The target is a lattice parameter a of 6.041 Å for SiGeO4 (Cmmm), with an accepted deviation of 0.002 Å. The required pressure is found from a series of rigid-ion Morse calculations in LAMMPS. No setting other than 0, 1.5, 3 and 6 GPa can be used in a run.

The initial setting is 0 GPa, for which the calculation gives 6.089 Å. So far the result is too high. It is known that pressure usually shortens the lattice parameters. The search is therefore moved to 3 GPa, and 6.064 Å is obtained.

From a linear estimate based on the last two results, the target is expected near 5.8 GPa. The closest setting that can be used is 6 GPa, where 6.042 Å is obtained. The target is thereby met within the tolerance, so no further runs are made.

A complete record of the runs is given in the following table, ordered as they were performed.

```
pressure (GPa),a (Å)
0,6.089
3,6.064
6,6.042
```